**Locating the strain along [100] under uniaxial stress at which Ba2ScTaO6 (P4/mmm) attains a target volume per atom**

For Ba2ScTaO6 (P4/mmm), the strain along [100] under uniaxial stress required for a volume per atom of 13.93 Å³ within 0.01 Å³ is located by successive PBEsol runs in VASP. Calculations are available only at the following settings: 0, +0.5, +1 and +1.5 %.

The first setting, 0 %, yields 13.81 Å³. The result so far is too low. Given that stretching a crystal usually gives it more volume, +0.5 % is chosen next and yields 13.85 Å³. The linear estimate is +1.50 %. The nearest setting, +1.5 %, is calculated next and gives 13.93 Å³. This agrees with the target within the tolerance. The search ends after three runs.

The complete run sequence, in order of execution, is given below.

```
strain (%)  volume per atom (Å³)
0                          13.81
0.5                        13.85
1.5                        13.93
```